Which of these 12 crystals that contain hafnium has an effective hole mass of 0.45 mₑ, within 0.07 mₑ? Each candidate is calculated in turn, with r2SCAN+rVV10 in the unnamed plane-wave code. The table lists the minimum direct gap of each candidate. The values come from earlier calculations.

| candidate | minimum direct gap (eV) |
|---|---|
| SrSc2HfO6 (Imm2) | 4.5 |
| HfTi2GeS8 (Pmm2) | 0.6 |
| MgHfAl2O6 (P4/mmm) | 3.7 |
| HfTiZn2O6 (R3) | 3.6 |
| SrHf2PbO6 (Imm2) | 4.1 |
| SrHfSnPbO6 (Pmmm) | 4.0 |
| HfGeSn2O8 (Pmm2) | 1.5 |
| HfTiPb2O6 (P4/mmm) | 2.0 |
| HfSeS (P-3m1) | 1.3 |
| CaHfAl2O6 (P4/mmm) | 3.4 |
| HfSi5C6 (P3m1) | 1.6 |
| HfTi2GeO8 (Pmm2) | 2.8 |

Earlier data on crystals that contain hafnium help here. Those with a larger minimum direct gap tend to have a larger effective hole mass. So the minimum direct gap points to the next candidate. Start with HfSi5C6. Result: 0.75 mₑ. The result is above the target. So the next pick is HfGeSn2O8, with a smaller minimum direct gap of 1.5 eV. It gives 1.71 mₑ. For HfGeSn2O8 the value went the wrong way. The rule of thumb failed here. The minimum direct gap is not the only factor. The search continues. Since the result is too high, the next candidate has a smaller minimum direct gap. This is HfTi2GeS8, with 0.6 eV. Its result: 0.41 mₑ. The result is within the tolerance. The search ends with this crystal.